There are 8 crystals of space group P6_3/mmc. We need one with a net spin moment per atom of 0.61 μB within 0.06 μB. Each candidate is run separately with PBE in CP2K 2026.2.

The table lists the volume per atom for each candidate, from earlier calculations.

| candidate | volume per atom (Å³) |
|---|---|
| CsCuCl3 | 28.7 |
| LaCrGe3 | 19.7 |
| Fe3Sn | 14.4 |
| CsCoCl3 | 28.5 |
| Ni3Pd | 12.3 |
| CsMnI3 | 43.2 |
| Fe3Ge | 12.2 |
| Fe2Si | 11.4 |

Earlier results for crystals of space group P6_3/mmc show that a larger volume per atom mostly goes with a smaller net spin moment per atom. This guides the choice.

We start with CsMnI3. Result: 0.00 μB. Too low. Next is a crystal with a smaller volume per atom: CsCuCl3, at 28.7 Å³. It gives 0.20 μB. Below target. Next candidate: CsCoCl3, whose volume per atom is smaller at 28.5 Å³. Result: 0.60 μB. CsCoCl3 gives 0.60 μB. This is within tolerance. Done in three runs.